## Tuning the mean nearest-neighbour distance of VSnSe3S (single layer) through the biaxial strain in its plane

To see where the mean nearest-neighbour distance of VSnSe3S (single layer) comes to 2.4477 Å within 0.0007 Å, I varied the biaxial strain in its plane and calculated each case with PBEsol in GPAW. I can't choose the setting freely. The runs can be done at -1.6, -0.8, 0, +0.8 and +1.6 % and at no other values.

My first run, at -1.6 %, gave 2.4432 Å. The last result was too low, and since stretching a crystal usually moves its atoms apart, -0.8 % was the sensible next setting. That run gave 2.4456 Å. The last two runs, joined by a straight line, point to about -0.10 %. I went with 0 %, the closest I could do, which gave 2.4480 Å. Close enough to the target, so I stopped here.

For reference, this table lists every run from above in the order it was made.

| strain (%) | mean nearest-neighbour distance (Å) |
|---|---|
| -1.6 | 2.4432 |
| -0.8 | 2.4456 |
| 0 | 2.4480 |